This experiment searches 11 crystals with the zinc-blende structure for a lattice parameter a of 5.93 Å, with a tolerance of 0.05 Å. The lattice parameter a of each candidate is obtained separately with PBEsol+D3(BJ) in SIESTA. Known mean atomic mass of the candidates:

| candidate | mean atomic mass (u) |
|---|---|
| MgS | 28 |
| HgSe | 140 |
| AlSb | 74 |
| MgSe | 52 |
| AlP | 29 |
| AlN | 20 |
| InAs | 95 |
| GaAs | 72 |
| HgTe | 164 |
| ZnS | 49 |
| InN | 64 |

The choice is guided by earlier results for crystals with the zinc-blende structure: in most of them, a higher mean atomic mass is accompanied by a larger lattice parameter a.

MgS is calculated first, giving a lattice parameter a of 5.63 Å. This is too low, so a crystal with a higher mean atomic mass is taken next: MgSe, with 52 u. It gives 5.92 Å. The crystal sought has thus been found, and the search is complete.